Finding the strain along [100] under uniaxial stress that sets the volume per atom of ZrTiN2 (C2/m)

We seek the strain along [100] under uniaxial stress that brings the volume per atom of ZrTiN2 (C2/m) to 10.77 Å³. The tolerance is 0.01 Å³. Calculations use PET-OMat-S in UPET. Calculations are available only at -4.5, -3, -1.5 and 0 %.

Run one uses 0 % and gives 10.98 Å³. The value so far is too high. Since stretching a crystal usually gives it more volume, the next run uses -3 %. It gives 10.84 Å³. A straight line through the last two points meets the target near -4.5 %. We take -4.5 %, the nearest setting, which gives 10.77 Å³. At -4.5 %, the result is 10.77 Å³. This is within the tolerance. The search needed three runs.